Calculations with PBE in GPAW serve to determine the thickness of a film with (010) faces at which LiPbIO (C2/m) reaches a band gap of 3.152 eV, within 0.030 eV. The accessible settings are limited to 4.1, 6.1, 8.1 and 10.1 Å, and no intermediate values can be run.

The search starts at 6.1 Å, which gives 2.902 eV.

To find the direction, a second run is made at 8.1 Å, because the first value is too low. The result is 2.708 eV.

Wrong direction. At 4.1 Å, on the other side, the result is 3.148 eV.

This is within the tolerance of the target, and the search ends.